The task is to find the strain along [0001] under uniaxial stress that gives GaBP2 (P3m1) a volume per atom of 16.01 Å³, to within 0.02 Å³. The runs use SCAN in GPAW 26.7.0. Calculations are available only at the following settings: -2, -1, 0, +1 and +2 %.

The first run, at 0 %, gives 15.90 Å³. The value so far is too low. Since stretching a crystal usually gives it more volume, the next run moves to +2 %, which gives 16.13 Å³. Drawing a straight line through the last two results puts the target near +1.0 %. At the nearest setting, +1 %, the result is 16.01 Å³. With this value inside the tolerance, no further runs are needed.